The aim was a formation energy of −0.29 eV/atom for Ni3Sb4 (C2/m), within 0.01 eV/atom, by adjusting the share of Ni replaced by Pd. All runs were PBEsol calculations in GPAW. Bear in mind that the only settings available for runs are 0, 33.3, 66.7 and 100 %.

Starting at 33.3 %, I obtained −0.24 eV/atom.

Since the result is above the target and one run says nothing about the direction, I ran a second calculation at 0 %, which came to −0.19 eV/atom.

Fitting a straight line to the last two runs points to about 67 %. The run at 66.7 %, as close to that as the settings allow, gave −0.29 eV/atom.

That falls within the tolerance, so no further runs were needed.